**Which biaxial strain in the (100) plane gives CuBSe2 (I-42d) the mean nearest-neighbour distance we want?**

For CuBSe2 (I-42d), the aim is a mean nearest-neighbour distance of 2.115 Å, within 0.002 Å. The question is what biaxial strain in the (100) plane gets there, and LDA calculations in VASP 6.6.1 answer it. The search is confined to -4.5, -3, -1.5 and 0 %, as these are the only settings at which runs can be made.

The search opens at 0 %, with a result of 2.136 Å.

It is well established that stretching a crystal usually moves its atoms apart. Given that the current value is too high, −1.5 % is the natural next choice, and it yields 2.124 Å.

A straight line through the last two runs reaches the target at about −2.6 %. The nearest available setting is −3 %, which gives 2.114 Å.

That is within the tolerance, so the search ends after three runs.